This section reports on a search among 10 crystals of space group R-3m that contain hydrogen for one with an elastic constant C11 of 138.5 GPa, with a tolerance of 3.0 GPa. Each candidate is calculated in turn with PET-OMat-S in UPET 0.3.1. For each candidate, the mean nearest-neighbour distance has been determined in earlier calculations. These values are as follows.

| candidate | mean nearest-neighbour distance (Å) |
|---|---|
| LaNdH6 | 2.3557 |
| LaLuH6 | 2.2081 |
| TiNbH4 | 1.9284 |
| LaGdH6 | 2.2951 |
| ZrHfV2H8 | 1.8830 |
| HfPbH6 | 2.0138 |
| NbSnH4 | 2.0027 |
| LaCeH6 | 2.3590 |
| LaScH4 | 2.1498 |
| ZrNbH4 | 1.9964 |

Among crystals of space group R-3m that contain hydrogen, earlier results indicate that a larger mean nearest-neighbour distance mostly goes with a lower elastic constant C11. The selection of candidates is guided accordingly. The first candidate is LaNdH6, whose elastic constant C11 comes out as 160.8 GPa. The last result is too high, so a crystal with a larger mean nearest-neighbour distance was taken next: LaCeH6, with a mean nearest-neighbour distance of 2.3590 Å. It gave 139.1 GPa. This crystal is therefore the one sought, and the search is concluded after two runs.